## Solving for share of In replaced by Al: the Young's modulus of In6As5P (Cm)

At which share of In replaced by Al does the Young's modulus of In6As5P (Cm) reach 103.97 GPa, within 2.00 GPa? PET-OMat-S calculations in UPET 0.3.1 answer this. Only 0, 33.3, 66.7, 83.3 and 100 % are available as settings for the runs.

The first run, at 0 %, gives 68.43 GPa.

The run at the extreme setting returns a value below the target. This leaves settings on one side only, and the next candidate there is 66.7 %. It yields 88.61 GPa.

That moves toward the target but falls short, so the next run is at 83.3 %, which yields 95.19 GPa.

The value approaches the target without reaching it, so we run at 100 %. The result is 102.60 GPa.

With this run the target 103.97 GPa is met within the tolerance. The search is complete after four runs.